# Searching sheets that contain selenium for a target effective electron mass

Which of 8 sheets that contain selenium had an effective electron mass of 1.4 mₑ, within 0.1 mₑ? To find out, we calculated the effective electron mass of one candidate at a time, using PBE in GPAW. The structures used here came from an earlier relaxation with PBEsol.

The following table shows the minimum direct gap for each candidate, taken from earlier calculations.

| candidate | minimum direct gap (eV) |
|---|---|
| Ge5SnSe3O3 | 1.793 |
| Mo3Se2S4 | 1.712 |
| HgSbSeS2 | 1.084 |
| Ge5SnTe3Se3 | 0.756 |
| Bi2Sb2Te5Se | 1.059 |
| ScSbSe3 | 1.456 |
| Mo2Se3S | 1.584 |
| Sc2Bi2Te5Se | 1.121 |

We used a trend seen in earlier results for sheets that contain selenium: those with a larger minimum direct gap mostly had a larger effective electron mass. This guided which candidate we picked. The search started with Ge5SnTe3Se3. The calculation gave 0.1 mₑ. Too low. We moved to a crystal with a larger minimum direct gap and chose Ge5SnSe3O3, at 1.793 eV. Its result was 1.4 mₑ. The value lay within the tolerance, so this crystal was the one, and the search was complete after two runs.